Which of 15 crystals of four elements has a band gap of 1.202 eV, within 0.080 eV? We calculate the band gap for one candidate at a time, with revPBE in GPAW. Each candidate's mean nearest-neighbour distance is known from earlier calculations and is shown below.

| candidate | structure | mean nearest-neighbour distance (Å) |
|---|---|---|
| Si2Ge2PbC | P3m1 | 2.2417 |
| CuAuPtSn | F-43m | 2.8218 |
| TiTaCN | P3m1 | 2.1824 |
| Li2Y2MgSn | P-6m2 | 2.9767 |
| Ta2VWC2 | P3m1 | 2.1412 |
| Y2MgAu2Sn | P3m1 | 2.8877 |
| MgPb2SeS2 | Immm | 2.8499 |
| ZrTiSn2O6 | P4mm | 2.0299 |
| GaIn2AsP2 | Cm | 2.5103 |
| Al2GaInN4 | P3m1 | 1.9586 |
| ZnCdSeS | Pmm2 | 2.4842 |
| LaPb2PO6 | Fm-3m | 2.0502 |
| ScAlCu2O4 | P-3m1 | 1.9270 |
| ScGaIn2O6 | R3 | 2.0663 |
| TaSi2Ge2C | P3m1 | 2.2105 |

Earlier results for crystals of four elements show that those with a larger mean nearest-neighbour distance mostly have a smaller band gap. We use this to guide the choice.

The calculation for TiTaCN, the first candidate, gives 0.000 eV.

Too low. We pick a crystal with a smaller mean nearest-neighbour distance, ScAlCu2O4 (1.9270 Å), and get 1.687 eV.

From the last two results, a linear estimate gives a mean nearest-neighbour distance of about 2.0004 Å. We take ZrTiSn2O6, the nearest remaining crystal at 2.0299 Å, and get 1.232 eV.

That is close enough to the target of 1.202 eV, so this crystal is the answer.